Among 10 crystals of two elements, we look for one with a minimum direct gap of 5.29 eV, within 0.20 eV. Each candidate is calculated in turn, using HSE06+D4 in the unnamed code. Structural relaxation was carried out earlier with PBE and not repeated for these calculations.

As a guide, the following table lists the mean atomic mass of each candidate, which is known beforehand.

```
candidate  structure  mean atomic mass (u)
SiO2          rutile                  20.0
AlN         wurtzite                  20.5
RbF        rock salt                  52.2
RbCl       rock salt                  60.5
Li2S        P6_3/mmc                  15.3
RbI        rock salt                 106.2
Au2S            Cmcm                 142.0
InN         wurtzite                  64.4
RbBr       rock salt                  82.7
BN          wurtzite                  12.4
```

The choice is guided by what earlier results show for crystals of two elements, namely that a higher mean atomic mass mostly comes with a smaller minimum direct gap.

Our first choice is RbF. Its minimum direct gap is 7.49 eV. The result lies above the target. We therefore move to RbBr, with a higher mean atomic mass of 82.7 u, and obtain 5.33 eV. That matches 5.29 eV within the tolerance, so this crystal is the one sought, found after two runs.